At which biaxial strain in the (110) plane does the mean nearest-neighbour distance of Mg2Si (antifluorite) come to 2.7312 Å, within 0.0010 Å? Calculations with r2SCAN in GPAW answer this. No values are stored for settings other than -1, -0.5, 0, +0.5 and +1 %.

At 0 %, the starting run gives 2.7446 Å. The value so far is too high. Since stretching a crystal usually moves its atoms apart, the next run uses -0.5 %, which gives 2.7319 Å. With the target of 2.7312 Å met within the tolerance, the search ends.